To find which of 14 crystals of space group P4/mmm reaches a volume per atom of 18.1 Å³ within 1.0 Å³, the candidates are calculated in turn with PBE in VASP 6.6.1.

Each candidate's mean atomic mass is already known. The table below lists these values.

```
candidate,mean atomic mass (u)
Sr3Si,72.74
GaP3,40.66
K2F,32.40
SmHf2H,127.09
PtB10,27.56
MgScI2,80.77
SnS3,53.72
BiH4,42.60
Ca2Ge2N,47.88
Si5Se,36.57
Zr6BiC2,86.71
Ti4HBr,45.40
TiC,29.94
Eu2MgSb2,114.35
```

Among crystals of space group P4/mmm, a higher mean atomic mass has mostly gone with a larger volume per atom in earlier results. This trend guides the choice of candidates.

Starting with Si5Se, the calculated volume per atom is 15.9 Å³. Because the value is too low, the search turns to BiH4, which has a higher mean atomic mass (42.60 u). The calculation gives 9.6 Å³. The result for BiH4 moved away from the target, against the rule of thumb, so the mean atomic mass is not all that decides the outcome. The search continues. To bring the value up, the next candidate should have a higher mean atomic mass. The choice is SnS3, at 53.72 u, which gives 18.8 Å³. That meets the target of 18.1 Å³ within the tolerance, and the search stops after three runs.